## Matching a target net spin moment per atom within a set of films with (11-20) faces that contain cobalt

We have 10 films with (11-20) faces that contain cobalt. We want one whose net spin moment per atom is 0.268 μB, give or take 0.040 μB. The net spin moment per atom comes from r2SCAN calculations in VASP 6.6.1, one crystal after another. Before these calculations, the structures had been relaxed with PBEsol.

Earlier calculations give the density of states near the Fermi level of each candidate:

| candidate | crystal structure | film | DOS within 0.2 eV of the Fermi level (states/eV per atom) |
|---|---|---|---|
| Al2Co(11-20) | CdI2 type | 6.9 Å | 0.59 |
| CoNi(11-20) | WC type | 6.1 Å | 0.98 |
| CoNiCu(11-20) | P3m1 | 6.2 Å | 0.71 |
| CoNiRu(11-20) | P3m1 | 3.8 Å | 1.15 |
| CoCuPt(11-20) | P3m1 | 5.3 Å | 0.61 |
| Al3Co(11-20) | R-3m | 8.4 Å | 0.42 |
| CoRu(11-20) | R-3m | 5.2 Å | 1.17 |
| CoRh(11-20) | R-3m | 6.5 Å | 0.81 |
| Ba2CoPdAs2(11-20) | – | 9 Å, Co at the surface | 0.43 |
| MnCo(11-20) | WC type | 6.1 Å | 0.91 |

We use a trend from earlier results. In films with (11-20) faces that contain cobalt, the net spin moment per atom is mostly larger when the density of states near the Fermi level is higher. For CoNiCu(11-20), the first candidate, the net spin moment per atom is 0.877 μB. The result is above the target. Next: a crystal with a lower density of states near the Fermi level, namely Ba2CoPdAs2(11-20) (0.43 states/eV per atom). Result: 0.377 μB. Too high. We move to a lower density of states near the Fermi level and pick Al3Co(11-20), whose density of states near the Fermi level is 0.42 states/eV per atom. This gives 0.290 μB. So the search ends with this crystal, close enough to 0.268 μB.